Calculations with PET-OMAD-S, performed in UPET, are used to find the pressure that brings the change in volume per atom of Al2CoNi (P4/mmm) to -2.536 % within 0.100 %. Only the settings 1.5, 3, 4.5 and 6 GPa could be sampled in the runs.

Starting at 6 GPa, the calculation yields -3.285 %.

Since the value at the extreme setting used first was too low, the search was continued on the only remaining side, with 4.5 GPa. A value of -2.518 % was obtained. Since the deviation from -2.536 % is within the tolerance, this setting was accepted and the search was terminated after two runs.